### CdSe (NiAs type): finding the thickness of a film with (11-20) faces that gives the wanted band gap

I want to know at which thickness of a film with (11-20) faces the band gap of CdSe (NiAs type) reaches 1.04 eV, within 0.03 eV. I answer this with PBE calculations in the unnamed code. The available runs cover 4.1, 6.1, 8.1 and 10.2 Å and nothing in between.

The run at 10.2 Å comes out at 0.74 eV. My first run used a setting at one end of the available range, and the value came out too low. That left only the settings on one side. I ran 6.1 Å next, and it gave 1.04 eV. That is within the tolerance, so I ended the search here after two runs.